Search over pressure for H2C6S2I2O (P-1), target minimum optical phonon frequency 48 cm⁻¹ within 1 cm⁻¹, using rVV10 in the unnamed code. Only 0, 2, 4 and 8 GPa are available as settings.

Beginning at 0 GPa: 37 cm⁻¹.

With the first run at an end of the range and its value too low, only one direction is left. Running 4 GPa gives 50 cm⁻¹.

The results at 0 GPa and 4 GPa straddle the target. 2 GPa lies between and gives 45 cm⁻¹.

The search ends with no setting in tolerance. The results for the neighbouring settings 2 GPa and 4 GPa bracket the target of 48 cm⁻¹. 4 GPa comes closest, at 50 cm⁻¹. Interpolating linearly between them gives about 3.2 GPa.